**Matching a given band gap among crystals of four elements**

Calculations with AM05 in ABINIT 10.8.3 are used to identify, among 11 crystals of four elements, a crystal with a band gap of 2.43 eV, within 0.10 eV. Candidates are taken one at a time. The structures used here had been relaxed previously with a separate method, PBEsol. The table below lists each candidate together with its mean atomic mass, which is already known.

| candidate | structure | mean atomic mass (u) |
|---|---|---|
| Ba2ZrTiO6 | P4/mmm | 50.97 |
| ZrTiPb2O6 | Fm-3m | 64.95 |
| Ba2NbBiO6 | I4/m | 67.25 |
| CsAuI2Cl | I4/mmm | 123.83 |
| Mg4SiSnO8 | F-43m | 26.57 |
| HgPbSeS | P3m1 | 129.71 |
| Ba2ZrSnO6 | P4/mmm | 58.06 |
| Hf2SiSnO8 | I-4m2 | 52.65 |
| ZrHf2GeO8 | I-42m | 54.07 |
| Zr2SiGeO8 | I-4 | 34.26 |
| Ba2ZrTiO6 | P4mm | 50.97 |

Earlier results for crystals of four elements show that a higher mean atomic mass mostly goes with a smaller band gap. This tendency guided the choice of candidates. The search begins with CsAuI2Cl, which gives 0.45 eV. To raise the result, a candidate with a lower mean atomic mass is selected: Ba2NbBiO6 (67.25 u), giving 2.23 eV. From the last two results, a linear estimate gives a mean atomic mass of roughly 60.89 u. The nearest remaining candidate, Ba2ZrSnO6, has 58.06 u and gives 3.28 eV. A linear estimate from the last two results places the target near a mean atomic mass of 65.50 u. The closest remaining candidate is ZrTiPb2O6 (64.95 u), which gives 2.38 eV. Its value lies within the tolerance, and it is thus the crystal sought.